### MgZnO2 (R-3m): finding the biaxial strain in the (0001) plane that gives a chosen volume per atom

At which biaxial strain in the (0001) plane does the volume per atom of MgZnO2 (R-3m) come to 9.574 Å³, within 0.030 Å³? I answered this with rigid-ion Morse calculations in LAMMPS. The available settings are -2.4, -1.2, 0, +1.2 and +2.4 %. No runs are possible between or beyond these values.

The first run, at 0 %, gave 9.286 Å³. The current value is too low. Stretching a crystal usually gives it more volume, so I chose +2.4 % as the next setting. It gave 9.592 Å³. Since this lies within the tolerance, no further runs were needed. The search took two runs in total.